# Matching a required elastic constant C11 within crystals of three elements

Objective: identify which of 12 crystals of three elements has an elastic constant C11 of 195.6 GPa, within 10.0 GPa. The elastic constant C11 is calculated with MACE-MPA-0 in MACE 0.3.16, one candidate at a time.

Volume per atom for each candidate, from earlier calculations:

```
candidate,structure,volume per atom (Å³)
MnFeB2,I-4m2,7.74
Hf5NbC4,P-3m1,14.95
Ni2Pd2Rh3,R3m,13.72
Pt7SiGe,P3m1,15.79
Al3Ni2Au3,P4mm,15.02
In4Si3O12,I-43d,13.00
ZnHg2S3,P3m1,24.72
Nb2Co3Ag,R-3m,14.06
Si2SnC,I-42d,17.06
HfCoSi,half-Heusler,15.91
CaOsS3,I4/mcm,18.98
ZnGeP2,P-4m2,20.60
```

Among crystals of three elements, volume per atom and elastic constant C11 mostly move in opposite directions in earlier results: a larger volume per atom goes with a lower elastic constant C11. The search uses this.

Candidate 1: Ni2Pd2Rh3. Result: 366.1 GPa.

Since the value exceeds the target, ZnGeP2 is chosen next for its larger volume per atom of 20.60 Å³. Result: 111.8 GPa.

From a straight line through the two latest results, the target corresponds to a volume per atom of about 18.33 Å³. The next candidate is CaOsS3, at 18.98 Å³, with a result of 190.0 GPa.

This is the crystal sought, and the search ends.